Finding the biaxial strain in the (0001) plane that gives BaTiO3 (R3m) a chosen density

The density of BaTiO3 (R3m) is to be brought to 5.857 g/cm³, within 0.030 g/cm³, by a suitable choice of biaxial strain in the (0001) plane. The calculations use PBEsol in VASP 6.6.1. Only the settings -3, -1.5, 0, +1.5 and +3 % are available for runs.

At 0 %, the first run yields 6.025 g/cm³. It is known that stretching a crystal usually lowers its density. As the value obtained so far is too high, the search moves to +3 %, and the result there is 5.723 g/cm³. A straight line through the last two runs reaches the target at about +1.7 %. The nearest available setting is +1.5 %, which gives 5.874 g/cm³. The target, 5.857 g/cm³, is reached within the tolerance, so the search ends.